# Finding the biaxial strain in the (0001) plane that gives LuYSe2F2 (R-3m) a target volume per atom

Target: a volume per atom of 20.732 Å³ for LuYSe2F2 (R-3m), within 0.050 Å³. Setting varied: biaxial strain in the (0001) plane. Each run is calculated with PBE in the unnamed plane-wave code. Only the settings -1.6, -0.8, 0, +0.8 and +1.6 % are supported for runs.

The search starts at 0 %, where the result is 20.974 Å³.

It is known that stretching a crystal usually gives it more volume. As the value so far is too high, -0.8 % is the appropriate next setting. It yields 20.715 Å³.

That lies within the tolerance, which ends the search.

Interpolation between the runs places the exact value of 20.732 Å³ at about -0.747 %.